Finding the pressure that gives Mg2Zn3O5 (R3m) a target lattice parameter a

Here we search for the pressure that brings the lattice parameter a of Mg2Zn3O5 (R3m) to 3.220 Å within 0.002 Å, using PBEsol in VASP. Only 0, 1.5, 3 and 4.5 GPa can be chosen as settings for a run.

At 0 GPa, the starting point, the result is 3.232 Å. At this point the value is too high. Recall that pressure usually shortens the lattice parameters. Following this, we move to 1.5 GPa, which gives 3.221 Å. This matches the target of 3.220 Å within the tolerance, so the search stops after two runs.